### Finding a crystal with a chosen density of states near the Fermi level among crystals of space group Pmc2_1 that contain germanium

Our goal is a crystal with a density of states near the Fermi level of 0.230 states/eV per atom, within 0.005 states/eV per atom, chosen from 10 crystals of space group Pmc2_1 that contain germanium. The calculations use PBEsol in the unnamed code, and we run them for one candidate at a time.

For each candidate, the mean atomic mass is already available. The table below lists it.

| candidate | mean atomic mass (u) |
|---|---|
| CoNiGe2 | 66 |
| Ni2SiGe | 55 |
| NiPtGe2 | 100 |
| NiPdSiGe | 66 |
| Rh2SiGe | 77 |
| NiIrGe2 | 99 |
| PtIrSiGe | 122 |
| Pt2SiGe | 123 |
| PdPtSiGe | 101 |
| CoNiSiGe | 55 |

Let us use what is already known about crystals of space group Pmc2_1 that contain germanium. For these crystals, earlier results show that a higher mean atomic mass mostly comes with a lower density of states near the Fermi level, and this helps us decide which candidate to try. We start with NiPdSiGe, whose density of states near the Fermi level comes out as 0.264 states/eV per atom. To bring the value down, a crystal with a higher mean atomic mass is needed. Rh2SiGe, with a mean atomic mass of 77 u, gives 0.349 states/eV per atom. The result for Rh2SiGe moved away from the target, against the rule of thumb. So the mean atomic mass is not all that matters here. We continue the search. Since the value exceeds the target, the next candidate should have a higher mean atomic mass. The calculation for Pt2SiGe, whose mean atomic mass is 123 u, gives 0.232 states/eV per atom. We can stop here: this crystal meets the target of 0.230 states/eV per atom.